We want the share of Al replaced by In at which YAl3 (Cu3Au type) has a lattice parameter a of 4.32 Å. A deviation of up to 0.02 Å is acceptable. The calculations use r2SCAN in the unnamed code. Only the settings 0, 16.7, 66.7, 83.3 and 100 % are open to us.

We begin at 0 %. The result is 4.25 Å. The search starts at the edge of the range of settings. That first value is already too low. So every remaining candidate lies on one side. Next comes 66.7 %. The result is 4.50 Å. The last two runs define a straight line. That line hits the target at roughly 19 %. The run at 16.7 %, the nearest setting, gives 4.31 Å. The result is close enough to 4.32 Å. The search is complete after three runs.